Target: a band gap of 1.5 eV, within 0.2 eV, for one of 14 crystals that contain yttrium. Calculations are done one at a time with PBE in CP2K 2026.2. Each candidate already has a calculated mean nearest-neighbour distance. These are:

| candidate | structure | mean nearest-neighbour distance (Å) |
|---|---|---|
| LiYTe2 | R3m | 2.86 |
| LuYAl2O6 | R32 | 1.97 |
| Li4YTaO6 | C2 | 2.05 |
| Lu2YBiO6 | P4/mmm | 2.27 |
| KYS2 | R-3m | 2.88 |
| Y4AlPd4Bi | P4/m | 2.86 |
| LaYSi2O7 | C2 | 1.77 |
| YSc2InN4 | Pmm2 | 2.28 |
| Y2Te2Se | P-6m2 | 2.95 |
| Y4As2Te3 | P-6m2 | 3.01 |
| CsYSn2O6 | I-42m | 2.23 |
| LaYO3 | P-6m2 | 2.35 |
| YAlInN3 | P2_1 | 2.02 |
| YSc | WC type | 3.38 |

For crystals that contain yttrium, earlier results link a larger mean nearest-neighbour distance with a smaller band gap in most cases. Candidates are picked with this in mind.

For Li4YTaO6, taken first, the band gap is 4.1 eV. Since the value is too high, a crystal with a larger mean nearest-neighbour distance is chosen next. This is Y4AlPd4Bi, with 2.86 Å, and it gives 0.0 eV. To bring the value up, LaYO3 is chosen (mean nearest-neighbour distance 2.35 Å, smaller). Result: 1.6 eV. It meets the target of 1.5 eV. This is the crystal sought.